Finding the pressure that gives Zr2HfO6 (Immm) the wanted mean nearest-neighbour distance

The goal is a mean nearest-neighbour distance of 2.1522 Å for Zr2HfO6 (Immm), within 0.0009 Å. We vary the pressure and calculate each setting with LDA in VASP. We can run the calculations only at 0, 2.5, 5 and 7.5 GPa.

We start at 0 GPa and get 2.1645 Å. With the value too high, we turn to 5 GPa, because pressure usually brings the atoms closer together. This run gives 2.1522 Å. That is within the tolerance, so no further runs are needed.